The task was to find the shear strain between [001] and [100] at which the mean nearest-neighbour distance of CaH2 (Pnma) reached 2.2626 Å, within 0.0004 Å. This was answered with calculations using vdW-DF-C09 in SIESTA. Runs could be carried out only at 0, +2.25, +4.5 and +6.75 %.

We started at +4.5 %, which gave 2.2660 Å. Because the value was too high and one run could not tell the direction, the next run was placed at +6.75 %. It gave 2.2626 Å. This met the requirement, and no further runs were made.